At which biaxial strain in the (010) plane does the volume per atom of YSc2In3N6 (C2/m) come to 12.52 Å³, within 0.01 Å³? This question is addressed by PBEsol calculations performed with GPAW. The search is restricted to the discrete settings 0, +0.5, +1 and +1.5 %.

A first run is performed at 0 % and gives 12.34 Å³.

The present value is too low. Because stretching a crystal usually gives it more volume, the appropriate next setting is +1 %, and this yields 12.52 Å³. This value meets the target within the tolerance, and no further calculations are required.